# Searching among crystals that contain barium for a chosen volume per atom

Which of 15 crystals that contain barium reaches a volume per atom of 13.014 Å³, within 0.200 Å³? To answer this, I computed the volume per atom of one candidate at a time with rigid-ion Morse in LAMMPS.

The table below gives the known mean atomic mass of every candidate.

```json
[
  {"candidate": "BaSr3Zr2O8", "structure": "Amm2", "mean atomic mass (u)": 50.76},
  {"candidate": "BaSnO3", "structure": "I4/mcm", "mean atomic mass (u)": 60.81},
  {"candidate": "Ba2TiSi2O8", "structure": "P4bm", "mean atomic mass (u)": 38.98},
  {"candidate": "BaTiAl2O6", "structure": "P2_1/m", "mean atomic mass (u)": 33.52},
  {"candidate": "BaSrCaMgGe2O8", "structure": "P3m1", "mean atomic mass (u)": 40.18},
  {"candidate": "BaSrO2", "structure": "R-3m", "mean atomic mass (u)": 64.24},
  {"candidate": "BaSrZrSnO6", "structure": "I4/mmm", "mean atomic mass (u)": 53.09},
  {"candidate": "BaCaSnO4", "structure": "Cmc2_1", "mean atomic mass (u)": 51.44},
  {"candidate": "BaZrAl2O6", "structure": "I-42m", "mean atomic mass (u)": 37.85},
  {"candidate": "BaSrZrGeO6", "structure": "F-43m", "mean atomic mass (u)": 48.48},
  {"candidate": "BaTiAl2O6", "structure": "R32", "mean atomic mass (u)": 33.52},
  {"candidate": "BaSrZr2O6", "structure": "Cmmm", "mean atomic mass (u)": 50.34},
  {"candidate": "BaAl2SnO6", "structure": "P4/mmm", "mean atomic mass (u)": 40.60},
  {"candidate": "Ba2SrZr2SnO9", "structure": "P3m1", "mean atomic mass (u)": 53.83},
  {"candidate": "BaSrGe2O6", "structure": "Fm-3m", "mean atomic mass (u)": 46.62}
]
```

I chose candidates using a trend seen in earlier results for crystals that contain barium: those with a higher mean atomic mass mostly also have a larger volume per atom.

I began with BaSrGe2O6 and found a volume per atom of 11.627 Å³. This is too low, so I turned to a crystal with a higher mean atomic mass: BaSrZrSnO6, whose mean atomic mass is 53.09 u. It gave 14.194 Å³. Drawing a straight line through the two most recent points, I expect the target at a mean atomic mass of roughly 50.12 u. I therefore calculated BaSrZr2O6, whose mean atomic mass of 50.34 u is the closest left, and obtained 14.569 Å³. The result for BaSrZr2O6 moved away from the target, contrary to the rule of thumb, so the mean atomic mass is evidently not all that matters. I continued the search nonetheless. Since the result is above the target, the next candidate was BaSrZrGeO6, with a lower mean atomic mass of 48.48 u. This gave 12.953 Å³. The crystal thus meets the criterion, and the search was complete after four runs.